**Target density of states near the Fermi level of Co3Ni3Pt2 (Pm): scan over strain along [010] under uniaxial stress**

The task was to find the strain along [010] under uniaxial stress at which the density of states near the Fermi level of Co3Ni3Pt2 (Pm) reached 1.15 states/eV per atom, within 0.01 states/eV per atom. This was answered with calculations using PBEsol in Quantum ESPRESSO. The available settings were 0, +1.5, +3 and +4.5 %, and no runs were made at other values.

At 0 %, the first calculation gave 1.12 states/eV per atom. The opening run sat at one end of the range of settings, and its result was too low. That left settings on one side only, and the run at +3 % that followed gave 1.18 states/eV per atom. A straight line through the last two runs reached the target at about +1.5 %. The nearest available setting was +1.5 %, which gave 1.15 states/eV per atom. This was close enough to the target, and we stopped the search at that point.